The goal is to find, among 12 crystals of four elements, a crystal with a volume per atom of 16.1 Å³. A deviation of 0.7 Å³ is accepted. The volume per atom of each candidate is computed separately with LDA in CP2K.

The table below lists the mean atomic mass of each candidate, which is already known.

```
candidate     structure  mean atomic mass (u)
VBiAs2Br2          Pmm2                    95
MgCd2SeS2          P3m1                    65
GaAg2BS4            I-4                    53
AlGaCu2Te4          I-4                    92
CoNiAsI            P3m1                    80
ScAlB2N4             Pm                    19
Y2ScInN4             Cm                    49
GeSnTeSe           P4mm                    99
Bi2Sb2Te3Se3         Cm                   128
V2Ge2SnC           P3m1                    63
SiGeN2F2           Cmmm                    28
In8Te2Se3S3        P3m1                    94
```

Earlier results indicate a rule for crystals of four elements. Those with a higher mean atomic mass mostly show a larger volume per atom. The search relies on this rule. First, CoNiAsI is calculated. The result is 19.3 Å³. Too high, so we move to a lower mean atomic mass. The candidate is MgCd2SeS2, at 65 u. The calculation yields 24.7 Å³. The result for MgCd2SeS2 moved away from the target, against the rule of thumb. So mean atomic mass is not all that counts. With the result too high, SiGeN2F2 is chosen next for its lower mean atomic mass of 28 u. It gives 9.8 Å³. The target is estimated at a mean atomic mass of about 44 u by a straight line through the last two points, and Y2ScInN4, with 49 u, is the closest remaining choice. It gives 12.8 Å³. A straight line through the last two results puts the target at a mean atomic mass of about 72 u. Of the crystals left, V2Ge2SnC comes nearest with 63 u, and it gives 16.2 Å³. This crystal meets the requirement. The search ends after five runs.